This search asks which of 9 crystals that contain lead reaches a maximum zone-centre phonon frequency without LO shift of 238.50 cm⁻¹, within 30.00 cm⁻¹. The maximum zone-centre phonon frequency without LO shift is computed for a single candidate at each step, with MACE-MPA-0 in MACE 0.3.16. Earlier work has given us the volume per atom for all candidates, shown in the following table.

```
candidate           volume per atom (Å³)
ZrSnPb2Se6 (Cm)                   34.823
ZrRuPb2O6 (I4/m)                  13.659
PbO2 (rutile)                     14.865
Fe2Co4SiPb (R-3m)                 12.714
Pb2TeSe (P-4m2)                   44.391
Sn3Pb4Te7 (C2/m)                  34.290
MoPb2 (P6_422)                    22.556
LaTaPb2O6 (P4/mmm)                16.288
HfTiPb2O6 (Imm2)                  13.773
```

In earlier results for crystals that contain lead, volume per atom and maximum zone-centre phonon frequency without LO shift mostly move in opposite directions: a larger volume per atom tends to mean a lower maximum zone-centre phonon frequency without LO shift.

We start with Fe2Co4SiPb, whose maximum zone-centre phonon frequency without LO shift comes out as 379.46 cm⁻¹. We need to come down, so we try a larger volume per atom: PbO2 at 14.865 Å³, which gives 600.22 cm⁻¹. With PbO2, the result went the wrong way, so the volume per atom clearly is not the whole story. We keep searching. Since the result is above the target, we pick a crystal with a larger volume per atom, namely ZrSnPb2Se6 (34.823 Å³). It gives 258.80 cm⁻¹. This is close enough, so the search ends with this crystal after three runs.